Goal: a mean nearest-neighbour distance of 2.4678 Å for LaY3N4 (Cmmm), within 0.0030 Å, by adjusting the biaxial strain in the (001) plane. Calculations: PBEsol, Quantum ESPRESSO. The only settings available for runs are -2, -1, 0, +1 and +2 %.

At 0 % the result is 2.4546 Å. The result so far is too low. Since stretching a crystal usually moves its atoms apart, I moved to +2 %, which gives 2.4777 Å. From a linear estimate over the last two runs, the target should be near +1.1 %. The nearest setting I can use is +1 %: 2.4663 Å. This lies within the tolerance, which ends the search after three runs.